Which of 9 sheets that contain tantalum has an ionisation energy of 5.48 eV, within 0.10 eV? To answer this, the candidates are calculated one at a time with PBE+D3(BJ) in VASP 6.6.1. The following table collects known values. It lists the mean nearest-neighbour distance of each candidate, as found in earlier calculations.

| candidate | form | mean nearest-neighbour distance (Å) |
|---|---|---|
| Ta2Se5 | single layer | 2.3908 |
| TaIrS4 | single layer | 2.3944 |
| TaReS4 | single layer | 2.4044 |
| Ta2GaBiSe8 | 2 layers | 2.4920 |
| TaVO5 | 2 layers | 1.7937 |
| TaWS4 | single layer | 2.4269 |
| Ta2Mo2O11 | 2 layers | 1.8140 |
| Ta2S5 | 2 layers | 2.4032 |
| Ta2ZnS4 | single layer | 2.4763 |

Earlier work on sheets that contain tantalum gives a rule. A larger mean nearest-neighbour distance mostly means a lower ionisation energy. The search follows this rule.

The first calculation is for Ta2S5. Its ionisation energy is 5.89 eV. This lies above the target. A crystal with a larger mean nearest-neighbour distance is tried next: Ta2GaBiSe8, at 2.4920 Å. The result is 5.41 eV. This crystal fits. Two runs were made in all.